## Finding the strain along [100] under uniaxial stress that gives Ga2In3P5 (I-4m2) a target volume per atom

For Ga2In3P5 (I-4m2), we look for the strain along [100] under uniaxial stress that gives a volume per atom of 24.32 Å³ within 0.02 Å³, using GFN1-xTB calculations in tblite 0.8.0. We restrict the calculations to the settings -2.4, -1.2, 0, +1.2 and +2.4 %, since the setup admits no others.

We begin with a run at -1.2 %. It gives 24.45 Å³.

So far the value is too high. We know that stretching a crystal usually gives it more volume. The next run therefore uses -2.4 % and returns 24.32 Å³.

With 24.32 Å³ at -2.4 %, we reach the target of 24.32 Å³. We stop after two runs.